Our target is a minimum optical phonon frequency of 153.76 cm⁻¹ for WMo (Cmmm), within 0.70 cm⁻¹. We vary the biaxial strain in the (100) plane and calculate each setting with EAM in LAMMPS 22 Jul 2025. At present the workflow accepts just the settings -2, -1, 0, +1 and +2 %.

At 0 %, the first calculation yields 150.41 cm⁻¹. Too low so far. To learn which way to go, we add a run at +2 %, which gives 144.04 cm⁻¹. By a linear estimate, the target lies at about −1.1 %. The run at −1 %, the nearest available setting, gives 153.75 cm⁻¹. This lies within the tolerance, and the search closes after three runs.